Finding the thickness of a hydrogen-capped film with (110) faces at which the band gap of SiC (zinc blende) is 2.003 eV, within 0.010 eV, took several PBEsol calculations in GPAW, which I describe below. For the structures, I took the ones previously relaxed with PBE. The settings open to us are 4.6, 6.2, 7.7 and 9.3 Å, and no other values can be run.

To begin with I tried 6.2 Å, which gave 2.445 eV. It was too high, and without a second point I had no idea which way to go, so I ran 9.3 Å as well, giving 1.975 eV. Because the target falls between the values at 6.2 Å and 9.3 Å, the obvious next setting was 7.7 Å, which gave 1.999 eV. Since this lies within the tolerance, the search was complete after three runs.